**Reaching a set minimum direct gap in GeBi3SbTe7 (P3m1) by varying the biaxial strain in the (0001) plane**

Which biaxial strain in the (0001) plane puts the minimum direct gap of GeBi3SbTe7 (P3m1) at 0.46 eV, within 0.01 eV? Calculations with rVV10 in the unnamed plane-wave code settle it. Runs are only available at -2.25, -1.5, -0.75 and 0 %.

I started at 0 % and got 0.33 eV. -0.75 % comes next, because the first run sat at the limit of the settings and fell short, leaving only one side. It gives 0.37 eV. A straight line through the last two runs reaches the target at about -2.44 %. The nearest available setting is -2.25 %, which gives 0.45 eV. This is within the tolerance, and the search is done.

The runs described above, in order:

```
strain (%)  minimum direct gap (eV)
0                              0.33
-0.75                          0.37
-2.25                          0.45
```